Using VASP and r2SCAN, we search for the biaxial strain in the (001) plane at which AlGa4As5 (I-4) reaches a density of 4.907 g/cm³ within 0.004 g/cm³. Calculations are available only at the following settings: 0, +0.5, +1 and +1.5 %.

To start, we try +1.5 %, which gives 4.880 g/cm³. So far the result is too low. We know that stretching a crystal usually lowers its density. Following that, the next run uses +1 % and yields 4.906 g/cm³. Since this result is within the tolerance of the target, no further run is needed.